# Which of the crystals that contain silicon has the wanted band gap

Which of 10 crystals that contain silicon has a band gap of 4.694 eV, within 0.200 eV? The band gap is calculated for one candidate at a time. The calculations use WC in SIESTA. The table lists the mean atomic mass of each candidate. These values are already known.

```
candidate  structure  mean atomic mass (u)
ZnSiN2          P3m1                 30.37
Mg2SiO4       spinel                 20.10
Zr2TiSiO8        I-4                 32.20
SiGe2SnO8        P-1                 35.00
CoNiSi2       Pmn2_1                 43.45
Ti5NiSi2B       Amm2                 40.56
Ti4Si3Ge        P2/m                 43.54
Si2GeC          P3m1                 35.20
Ni2SiGe       P2_1/c                 54.53
SiO2          P6_222                 20.03
```

Earlier results cover crystals that contain silicon. In them, the band gap is mostly smaller where the mean atomic mass is higher. This helps decide which candidate to try.

The first calculation is for Zr2TiSiO8. It gives a band gap of 3.066 eV. Too low. The next candidate needs a lower mean atomic mass. That is Mg2SiO4, at 20.10 u. Its result is 4.720 eV. This is the crystal we were looking for.